## Tuning the band gap of TiO2 (Pbcn) by biaxial strain in the (100) plane

To determine the biaxial strain in the (100) plane that gives TiO2 (Pbcn) a band gap of 2.515 eV (within 0.007 eV), I performed calculations with PBE in VASP 6.6.1. Calculations are available only at the following settings: -1.5, -0.75, 0, +0.75 and +1.5 %.

At −1.5 %, the starting point, the result is 2.593 eV. I began at one end of the range of settings, and the result there was too high. All remaining candidates lie on the opposite side, so the second run uses 0 %. It gives 2.577 eV. Since the last change brought the value closer but not close enough, I went further, to +0.75 %, where the result is 2.518 eV. That is close enough to 2.515 eV, and the search is complete.